From 11 crystals that contain aluminium, a crystal with a formation energy of −1.0294 eV/atom, within 0.1000 eV/atom, was sought. Each candidate was calculated individually with vdW-DF in SIESTA. The table below gives the volume per atom for each candidate, as obtained in previous calculations.

```
candidate            volume per atom (Å³)
TiNbAl2Ru4 (P4/mmm)                14.987
MgAl2O4 (Imma)                      9.806
NbAl3Ni2 (P4/mmm)                  14.159
Al3GaO6 (R3)                        9.347
Al3InO6 (R3)                       10.038
AlBN2 (Cmm2)                       12.372
AlInO3 (Imma)                      10.664
Al2AsP (Pmc2_1)                    23.014
ScAl2InO6 (Imm2)                   10.348
ScAl3O6 (R3)                        9.725
AlCu (R-3m)                        14.577
```

Candidates were selected using the trend found earlier for crystals that contain aluminium: a larger volume per atom mostly came with a higher formation energy.

1. The first candidate was Al3GaO6, for which the formation energy came out as −2.8234 eV/atom.
2. The next candidate, AlCu, was chosen for its larger volume per atom of 14.577 Å³, because the previous value was too low. It gave −0.0955 eV/atom.
3. Fitting a straight line to the last two points gave a volume per atom of roughly 12.787 Å³ for the target. The candidate nearest to this, AlBN2 (12.372 Å³), gave −1.0665 eV/atom.

With this result, the crystal that was looked for had been found.